### Finding a target density of states near the Fermi level among crystals that contain tungsten

Among 11 crystals that contain tungsten, we look for a density of states near the Fermi level of 0.416 states/eV per atom, within 0.009 states/eV per atom. Calculations with PW91 in Quantum ESPRESSO test the candidates one after another. Each crystal structure was first relaxed with PBE, then used in these calculations. We already have the mean atomic mass for all candidates:

```
candidate      structure  mean atomic mass (u)
VWN2            P6_3/mmc                 65.70
TaWMo2              Cmm2                139.17
NbW4                R-3m                165.65
Al2W        antifluorite                 79.27
TaNb2WGe4            R3m                105.14
ZrHfNb2WN5          Imm2                 70.94
Ta2W2C3N            Fmm2                 97.45
TaWN2             Pmc2_1                 98.20
ZrCu6W              Pmm2                 82.04
TaNb2WC4             R3m                 74.83
Nb2W2C3N            Fmm2                 75.44
```

The choice is guided by earlier results. In crystals that contain tungsten, a higher mean atomic mass mostly comes with a higher density of states near the Fermi level. Candidate one is ZrCu6W. Its calculated density of states near the Fermi level is 0.381 states/eV per atom. Below target, so the search turns to a higher mean atomic mass. Ta2W2C3N has 97.45 u and gives 0.382 states/eV per atom. Too low. We move to a higher mean atomic mass and pick TaNb2WGe4 (105.14 u). The result is 0.569 states/eV per atom. Draw a straight line through the last two results. It reaches the target near a mean atomic mass of 98.85 u. The closest remaining candidate is TaWN2 (98.20 u), which gives 0.411 states/eV per atom. The result matches 0.416 states/eV per atom within the tolerance. The search among the crystals stops here.